In this exercise, the strain along [11-20] under uniaxial stress is varied until the uniaxial stress of GaIn3As3P (R3m) lies within 0.20 GPa of −1.35 GPa. The uniaxial stress is calculated with GFN1-xTB in tblite 0.8.0. Runs can only be set up at the following settings: -3, -1.5, +1.5 and +3 %.

The search begins at −1.5 %, which gives −0.80 GPa. So far the result is too high, and it is known that more stretching needs more tensile stress. The search therefore continues with −3 % and obtains −1.69 GPa. Between the neighbouring settings −3 % and −1.5 %, the results bracket −1.35 GPa, yet both miss the tolerance. Of the two, −3 % comes closest with −1.69 GPa. Interpolating linearly, the target would be reached near −2.4 %.